Among 8 crystals of three elements, we look for one whose minimum direct gap equals 3.94 eV, within 0.02 eV, calculating one candidate after another with HSE03 in VASP 6.6.1. The crystal structures come from a prior relaxation with r2SCAN+D3(BJ).

The following table gives the mean atomic mass of the candidates, known before the search.

\begin{tabular}{lrr}
\hline
candidate & structure & mean atomic mass (u) \\
\hline
BiSbTe3 & R3m & 143 \\
AlB7N8 & Pmm2 & 13 \\
HfTiS4 & P2/m & 59 \\
Au5HI4 & I4/mmm & 149 \\
AlB7As8 & Pmm2 & 44 \\
AlB7P8 & Pmm2 & 22 \\
Bi3SbTe6 & R3m & 151 \\
AlB7Sb8 & Pmm2 & 67 \\
\hline
\end{tabular}

For crystals of three elements, earlier results indicate that the mean atomic mass and the minimum direct gap mostly move in opposite directions. The search therefore picks candidates by their mean atomic mass. The search begins with AlB7As8. Its minimum direct gap comes out at 0.86 eV. This is too low, so the next candidate has a lower mean atomic mass: AlB7N8, at 13 u. It gives 3.94 eV. This result meets the target: AlB7N8 gives 3.94 eV, found after two runs.